So for Au (fcc), we're looking for the biaxial strain in the (110) plane where the volume per atom comes out at 16.828 Å³, within 0.008 Å³. The runs are PET-OMAD-S, done in UPET. Runs are possible at -2.4, -1.2, 0 and +1.2 %. That's the full list.

Start with 0 %. It comes out at 16.938 Å³.

So far the value is too high. We know that stretching a crystal usually gives it more volume. So the next setting is -1.2 %. It gives 16.873 Å³.

The straight line through the last two results reaches the target near -2.0 %. So next is -2.4 %, the closest we have. That gives 16.829 Å³.

That is within the tolerance. We stop here.